Here I look among 14 crystals of space group Pm that contain sulfur for one with a volume per atom of 27.356 Å³ within 0.300 Å³, calculating each candidate in turn with optB86b-vdW in VASP. For every candidate the mean atomic mass is known beforehand:

```json
[
  {"candidate": "Ge4TeSeSO", "mean atomic mass (u)": 68},
  {"candidate": "ZrPtSe2S2", "mean atomic mass (u)": 85},
  {"candidate": "MgZn3TeSe2S", "mean atomic mass (u)": 67},
  {"candidate": "Ge4TeSeS2", "mean atomic mass (u)": 70},
  {"candidate": "Zn3PbTeSe2S", "mean atomic mass (u)": 90},
  {"candidate": "LiAuH2S2", "mean atomic mass (u)": 45},
  {"candidate": "ZrTiS6", "mean atomic mass (u)": 41},
  {"candidate": "Zn3HgTeSe2S", "mean atomic mass (u)": 89},
  {"candidate": "Zn3GeTeSe2S", "mean atomic mass (u)": 73},
  {"candidate": "PtSnSe2S2", "mean atomic mass (u)": 89},
  {"candidate": "Pb4TeSeS2", "mean atomic mass (u)": 137},
  {"candidate": "Sn2Se3S", "mean atomic mass (u)": 84},
  {"candidate": "TiPtSe2S2", "mean atomic mass (u)": 78},
  {"candidate": "Sn4TeSeS2", "mean atomic mass (u)": 93}
]
```

Among crystals of space group Pm that contain sulfur, a higher mean atomic mass has mostly gone with a larger volume per atom in earlier results, and this guides my choice. My first choice is PtSnSe2S2, which gives 22.042 Å³. The result is below the target. Next I try Pb4TeSeS2, whose mean atomic mass is higher (137 u), and obtain 29.690 Å³. To bring the value down I need a lower mean atomic mass, so I calculate Sn4TeSeS2 (93 u) and find 27.274 Å³. That matches the target of 27.356 Å³ within the tolerance, so I stop here.